The biaxial strain in the (001) plane at which the strain normal to the plane of MnFeCo2 (Imm2) reaches -1.2 %, within 0.2 %, is sought by calculations with PBEsol in VASP. Runs are restricted to -2.4, -1.2, +1.2 and +2.4 %.

The first run, at -2.4 %, gives 1.1 %.

The value obtained so far is too high. Since a crystal that is stretched in a plane usually gets thinner across it, +1.2 % was run next, and -0.7 % was obtained.

From a straight line through the two most recent results, the target is expected near +2.2 %. At +2.4 %, the closest available setting, -1.5 % is obtained.

No setting gives a result within the tolerance. The target of -1.2 % lies between the results for the neighbouring settings +1.2 % and +2.4 %, but neither is close enough. The closest is +2.4 %, with -1.5 %. A straight line between the two results reaches -1.2 % at about +1.9 %.